# Finding the biaxial strain in the (0001) plane that gives TaCr5N6 (P-6m2) a desired density of states near the Fermi level

This section seeks the biaxial strain in the (0001) plane at which TaCr5N6 (P-6m2) attains a density of states near the Fermi level of 0.613 states/eV per atom, to within 0.008 states/eV per atom, using PBEsol as implemented in SIESTA 5.4.2. The crystal structures used in these calculations had previously been relaxed with PBE. Calculations are available only at -3, -1.5, 0, +1.5 and +3 %, so the answer can be given only in terms of these settings.

The search begins at -3 %, where the calculation yields 0.576 states/eV per atom. With the first run at one end of the range producing a value that was too low, only settings lying on one side were left to examine. Of these, -1.5 % came next, and the result was 0.613 states/eV per atom. No further calculation is required, as this result already lies within the tolerance.